This study identifies, by calculation, the pressure required for the mean nearest-neighbour distance of Si4Ge2SnC3 (P3m1) to equal 2.0073 Å within 0.0030 Å. All runs use GFN1-xTB as implemented in tblite. No settings other than 0, 2.5, 5 and 10 GPa were included in the calculations.

An initial run at 0 GPa yields 2.0322 Å.

The present value is too high. Because pressure usually brings the atoms closer together, the appropriate next setting is 5 GPa, and this yields 2.0141 Å.

Moving further in the same direction, to 10 GPa, is required, as the last step did not go far enough. The result is 1.9987 Å.

Although the results for the adjacent settings 5 GPa and 10 GPa enclose the target of 2.0073 Å, neither is sufficiently close. The search therefore ends without a match, the best result being 2.0141 Å for 5 GPa. Interpolating linearly gives an estimate of roughly 7.2 GPa.